The task: among 14 films with (100) faces that contain silicon, find one with a work function of 4.10 eV, give or take 0.03 eV. Each candidate is calculated separately with PBE, using VASP. We start from the mean nearest-neighbour distance of the candidates, which earlier calculations provide:

| candidate | crystal structure | film | mean nearest-neighbour distance (Å) |
|---|---|---|---|
| WMoSi4(100) | C2/m | 3.9 Å | 2.509 |
| TiTaSi2(100) | – | 7 Å, Ta at the surface | 2.639 |
| CoNiSi2(100) | Pmn2_1 | 4.8 Å | 2.243 |
| NbMoSi4(100) | Cmmm | 9.2 Å | 2.595 |
| CoNiRuSi6(100) | Imm2 | 7.6 Å | 2.330 |
| Si3GeC2(100) | I-4m2 | 6.6 Å | 1.944 |
| YPt2Si2(100) | P4/nmm | 6.3 Å | 2.545 |
| TiPtSiGe(100) | Pmn2_1 | 5.5 Å | 2.492 |
| HfNiSi2(100) | Pmn2_1 | 5.8 Å | 2.452 |
| VCo2NiSi2(100) | Pmn2_1 | 5.4 Å | 2.279 |
| CoNiMoSi6(100) | I4mm | 7.3 Å | 2.344 |
| ZrSiS(100) | P4/nmm | 12.4 Å | 2.577 |
| PdPtSiGe(100) | Pmn2_1 | 3.6 Å | 2.442 |
| NiSi(100) | Pnma | 5.1 Å | 2.280 |

This trend holds for films with (100) faces that contain silicon in earlier results: a larger mean nearest-neighbour distance mostly comes with a smaller work function. It helps us decide which candidate to try.

Our first calculation is for HfNiSi2(100), and it gives a work function of 4.25 eV. Since the result exceeds the target, the next candidate has a larger mean nearest-neighbour distance. This is YPt2Si2(100) (2.545 Å), which gives 4.37 eV. Contrary to what we expected, YPt2Si2(100) is further from the target. Clearly, more than the mean nearest-neighbour distance matters. Since the result exceeds the target, the next candidate has a larger mean nearest-neighbour distance. This is TiTaSi2(100) (2.639 Å), which gives 4.00 eV. The last two results define a straight line that meets the target at a mean nearest-neighbour distance of around 2.614 Å. The nearest remaining crystal is NbMoSi4(100) (2.595 Å), which gives 4.11 eV. So this crystal is the one we were looking for.